Tuning the band gap of Ga8As3P5 (Pm) by biaxial strain in the (100) plane

Looking for the biaxial strain in the (100) plane that gives Ga8As3P5 (Pm) a band gap of 0.73 eV (within 0.01 eV). Using revPBE in GPAW 26.7.0. Settings are limited to 0, +0.5, +1 and +1.5 %. Other values cannot be run.

Started at +1 %. Result: 0.71 eV. Under the target. A second setting is needed, +1.5 %. Result is 0.62 eV. Wrong direction. Next: +0.5 %, on the other side. It gives 0.77 eV. There is no setting that works. +0.5 % gives a result on one side of 0.73 eV, +1 % on the other. Both are outside the tolerance. We keep +1 %, with 0.71 eV, as the closest. Between the two, a straight line reaches the target at about +0.83 %.